Task: find which of 11 crystals that contain niobium has a density of 5.247 g/cm³, within 0.200 g/cm³. The density is calculated for one candidate at a time with MACE-MPA-0 in MACE 0.3.16.

Candidates and their known mean atomic mass:

| candidate | structure | mean atomic mass (u) |
|---|---|---|
| Nb2W2C3N | Fmm2 | 75 |
| Hf3NbO8 | C222 | 63 |
| TaNbMoC3 | I4mm | 68 |
| HfTi3Nb2N6 | P3m1 | 49 |
| NbVN2 | Cm | 43 |
| SrZrNb2O8 | C2 | 41 |
| Zr2Hf4NbN7 | C2/m | 78 |
| NbAl5Co4 | P4/mmm | 46 |
| NbSb5O6 | I4/mmm | 66 |
| ZrNbO4 | Pmc2_1 | 41 |
| TaNbC2 | P-6 | 74 |

In earlier results on crystals that contain niobium, mean atomic masses and densities mostly rise together, a higher mean atomic mass going with a higher density. The search relies on this.

First, TaNbC2 is calculated. Its density is 9.884 g/cm³. This is too high, so the next candidate has a lower mean atomic mass: NbVN2, with 43 u. It gives 7.166 g/cm³. To lower the result, SrZrNb2O8 is tried, with a lower mean atomic mass of 41 u. It gives 5.283 g/cm³. The crystal therefore meets the target 5.247 g/cm³, which completes the search.